# Choosing biaxial strain in the (001) plane to set the mean nearest-neighbour distance of ZnSn3O4 (Pmm2)

Using PBE+D3(BJ) in VASP, I look for the biaxial strain in the (001) plane at which ZnSn3O4 (Pmm2) reaches a mean nearest-neighbour distance of 2.108 Å, within 0.001 Å. I can run calculations only at the following settings: -2.25, -1.5, -0.75 and 0 %.

At 0 %, the result is 2.124 Å. My current result is too high, and stretching a crystal usually moves its atoms apart. I therefore chose −0.75 % and obtained 2.119 Å. Drawing a straight line through the last two results puts the target near −2.40 %. At −2.25 %, the nearest setting, I obtain 2.108 Å. It matches the target of 2.108 Å within the tolerance. Search complete.